Aim: find the biaxial strain in the (100) plane at which Ta2NbVO10 (Pm) has a mean nearest-neighbour distance of 1.868 Å, within 0.002 Å. Calculations with PET-OMat-S in UPET. Settings that can be run are limited to -1, 0, +1 and +2 %.

Starting at 0 %, the result is 1.854 Å. The value is too low. Stretching a crystal usually moves its atoms apart, so the search moves to +1 %, which gives 1.867 Å. Search complete after two runs: +1 %, with 1.867 Å.